So here's the problem: for Co (fcc), what share of Co replaced by Pt gives a maximum atomic spin moment of 2.25 μB, to within 0.03 μB? We'll work it out with SCAN calculations in VASP. Before these calculations, the crystal structures had already been relaxed with r2SCAN. The set of possible runs is limited to 0, 12.5, 50 and 87.5 %.

Starting at 0 %, the result is 1.85 μB. So the opening run was at the edge of the range, and it gave too low a value. There is no room to go further out, which means every remaining candidate is on one side. We take 12.5 % next and get 1.94 μB.

If we draw a straight line through the last two runs, it reaches the target at about 56 %. The nearest setting we can use is 50 %, and that gives 2.19 μB. The last step helped but didn't get us there, so we push on to 87.5 %, which gives 2.35 μB. The search ends without a match. Settings 50 % and 87.5 % are neighbours, and the target of 2.25 μB lies between their results, but neither result is within the tolerance. The closer of the two is 50 %, at 2.19 μB. Drawing a straight line between the two results, the target would be reached at about 64 %.